Finding the biaxial strain in the (0001) plane that gives Ag3AsSe3 (R3c) a chosen band gap

We want to find the biaxial strain in the (0001) plane at which Ag3AsSe3 (R3c) has a band gap of 0.67 eV, with a tolerance of 0.01 eV. To do this, we run PBE calculations in VASP at several settings. Keep in mind that the search is limited to the settings -3, -2, -1 and 0 %, because runs can only be carried out at these.

We begin at 0 % and obtain 0.83 eV. With the starting setting at one extreme and its result too high, the remaining options all lay in one direction. Following that direction, -1 % was run next and gave 0.75 eV. The last two runs define a straight line, and it meets the target at about -2.0 %. Since -2 % is the nearest setting we can use, we run there and find 0.66 eV. The value is within the tolerance, which completes the search after three runs.